We look for the strain along [110] under uniaxial stress at which the Fermi velocity of AlGaCo2 (P4/mmm) equals 2.545 ×10⁵ m/s, allowing a tolerance of 0.004 ×10⁵ m/s. The answer comes from calculations with LDA in Quantum ESPRESSO 7.5. The crystal structures were relaxed beforehand with PBEsol, a different method from the one used for the values here. The runs were limited to 0, +1, +2 and +3 %, and any answer has to be chosen from among these settings.

Run one is made at 0 %. It gives 2.598 ×10⁵ m/s.
The search began at one boundary of the settings, where the value proved too high. Moving to the only side left, it tries +1 % and finds 2.575 ×10⁵ m/s.
A linear estimate from the last two results puts the target near +2.3 %. We run the closest available setting, +2 %, and obtain 2.546 ×10⁵ m/s.
This is within the tolerance, so the search ends here.

Each run mentioned above appears in the table below, listed in the order of execution.

| strain (%) | mean Fermi velocity (×10⁵ m/s) |
|---|---|
| 0 | 2.598 |
| 1 | 2.575 |
| 2 | 2.546 |